Using HSE06+D3(BJ) in the unnamed code, we calculate the minimum direct gap of 10 crystals that contain oxygen one by one until a value of 5.801 eV, within 0.100 eV, is found. All structures used here were relaxed beforehand with PBEsol.

The following table gives the mean atomic mass, which is known for all candidates.

```
candidate  structure  mean atomic mass (u)
V2ZnO6            C2                  29.3
YNbO4          P-4m2                  41.0
LiNbO3          R-3c                  29.6
ScAl2GaO6         Cm                  26.5
SrTaNO2       Pmc2_1                  62.9
ScAlO3          R-3c                  24.0
HfSnO4         P-4m2                  60.2
SiO2          P3_121                  20.0
SnSiO4         F-43m                  35.1
Al2O3           C2/m                  20.4
```

Earlier results for crystals that contain oxygen show a tendency for the minimum direct gap to be smaller when the mean atomic mass is higher. This is used to guide the selection.

The search begins with Al2O3. Its minimum direct gap is 6.786 eV. The result lies above the target. Moving to a higher mean atomic mass, we calculate V2ZnO6 (mean atomic mass 29.3 u) and find 4.178 eV. A straight line through the last two results puts the target at a mean atomic mass of about 23.8 u. Of the crystals left, ScAlO3 comes nearest, with 24.0 u, and gives 5.760 eV. This crystal is therefore the one that was sought, and the search ends after three runs.